**Adjusting the pressure to set the lattice parameter a of ZrNbSi2 (Pmmm)**

Calculations with PBEsol in VASP were made to find at which pressure the lattice parameter a of ZrNbSi2 (Pmmm) would come to 3.6554 Å, with a tolerance of 0.0030 Å. Only the settings 0, 2.5, 5, 7.5 and 10 GPa were open to calculation.

The first run, at 0 GPa, gave 3.7052 Å. Because pressure usually shortens the lattice parameters, and the value up to this point was too high, 2.5 GPa was taken as the next setting. It yielded 3.6893 Å. A straight line through the last two runs reached the target at about 7.8 GPa. The nearest available setting was 7.5 GPa, which gave 3.6553 Å. Since the value was within the tolerance, the search concluded, having required three runs in all.